In this example, the question is at which strain along [0001] under uniaxial stress the uniaxial stress of LaAgO2 (R-3m) reaches 1.59 GPa, within 0.30 GPa. To answer it, we run calculations with PBEsol in VASP. Keep in mind that runs can only be done at the following settings: -2, -1, +1 and +2 %.

Our first try is at -2 %, and it gives -2.94 GPa.

So far the value is too low. Since more stretching needs more tensile stress, the next setting should lie on the side this points to, so we try +1 %. It gives 1.49 GPa.

We are now within the tolerance, which ends the search after two runs.